# The biaxial strain in the (0001) plane at which Bi6TeSe5 (P3m1) reaches the wanted mean nearest-neighbour distance

For Bi6TeSe5 (P3m1), we want a mean nearest-neighbour distance of 2.9492 Å (within 0.0006 Å) and ask which biaxial strain in the (0001) plane gives it. Calculations with PBE+D3(BJ) in VASP were used to find out. Only the settings -1.5, -1, -0.5 and 0 % were possible for the runs.

The run at 0 % comes out at 2.9538 Å. So far the value is too high. We know that stretching a crystal usually moves its atoms apart, so the next step was -0.5 %, which gave 2.9494 Å. That is within the tolerance, so the search stops here.